Sought: the biaxial strain in the (001) plane that brings the mean nearest-neighbour distance of Ba4BiSb (I4mm) to 3.543 Å, within 0.001 Å. Each run uses PBEsol in VASP 6.6.1. The choice is limited to -3, -2, -1 and 0 %, since calculations are possible at these settings and at no others.

The first run, at 0 %, gives 3.538 Å. The search began at the limit of the available settings, and the result there was too low. With only one direction left open, the next run took -2 % and returned 3.548 Å.

The last two runs, joined by a straight line, point to about -1.0 %. At -1 %, the nearest available setting, the result is 3.543 Å. This is within the tolerance. The search is complete after three runs.